We look for the share of Te replaced by S at which Zn4Te3Se (R3m) has a lattice parameter a of 7.02 Å. A result within 0.03 Å of this counts as a match. All runs use PET-MAD-S 1.6 in UPET. It helps to know from the start that runs are possible only at 0, 16.7, 50, 83.3 and 100 % and at no setting in between.

The first run, at 100 %, gives 6.69 Å. With 50 %, the next run gives 7.03 Å. We chose this setting because the first run, made at one end of the range, gave a value that was too low, which leaves only the settings on one side. That result lies within the tolerance, and we can stop here. The search took two runs.